We search 15 crystals that contain molybdenum for a formation energy of -0.667 eV/atom, within 0.080 eV/atom, with one rev-vdW-DF2 calculation in VASP 6.6.1 per candidate.

Previously calculated volumes per atom of the candidates are given in the table below.

```
candidate           volume per atom (Å³)
Ta5Mo (Cmmm)                      17.504
TiMoTe4 (P-6m2)                   26.101
WMoSe4 (Amm2)                     20.578
TiWMo2S8 (Pmm2)                   18.014
ZrMoN2 (P-6)                      11.697
Mo4Te6SeS (Pm)                    23.877
NbMo3S8 (P-6m2)                   18.151
VW2MoSe8 (P2/m)                   20.326
MoSeS (R3m)                       19.069
TaMoTe3S (P3m1)                   24.249
VMoSn2Se8 (Pm)                    23.287
TaMoO4 (P-6m2)                    11.947
WMo3O12 (Cm)                      12.741
WMo3Te8 (Pmm2)                    25.392
PtMo2Te4Se2 (P3m1)                24.339
```

Previous results for crystals that contain molybdenum link a larger volume per atom mostly to a higher formation energy, and the choice is based on this.

The first candidate, WMo3O12, gives -2.115 eV/atom. A larger volume per atom should raise the result, so VMoSn2Se8 (23.287 Å³) is calculated next, giving -0.437 eV/atom. Linearly, the last two results point to a volume per atom of about 21.841 Å³. Among the remaining candidates, WMoSe4 (20.578 Å³) is closest. It gives -0.617 eV/atom. This crystal matches the target of -0.667 eV/atom within tolerance and is the one sought, found after three runs.